For CoTe2 (single layer), which biaxial strain in its plane brings the film height to 2.917 Å, within 0.008 Å? Each trial is an AM05 calculation in SIESTA. The available settings are -1, 0, +1 and +2 %. There are no runs at any other setting.

First run, at 0 %: 2.940 Å.

That is too high, and one run does not tell us which way to go. So a second run at +2 %: it gives 2.856 Å.

A linear estimate from the last two runs gives about +0.5 %. The closest available setting is +1 %, and it gives 2.900 Å.

Between 0 % and +1 % there is no further setting, and the target of 2.917 Å lies between their results. Neither is close enough. The nearest is +1 % with 2.900 Å, and a straight line through the two results crosses 2.917 Å at about +0.6 %.